Goal: a volume per atom of 16.991 Å³ (tolerance 0.020 Å³) for Nb2AsP (Cm), by adjusting the strain along [100] under uniaxial stress. Method: PBE in VASP 6.6.1. I can only run calculations at the following settings: -2, -1, 0, +1 and +2 %.

At −1 %, the first result was 16.759 Å³.

So far the result is too low. It is known that stretching a crystal usually gives it more volume. On that basis I continued with 0 %, which gave 16.832 Å³.

The linear estimate from the two latest runs is +2.2 %. Taking the nearest setting, +2 %, I obtained 16.991 Å³.

The result lies within the tolerance of the target, so no further runs are needed.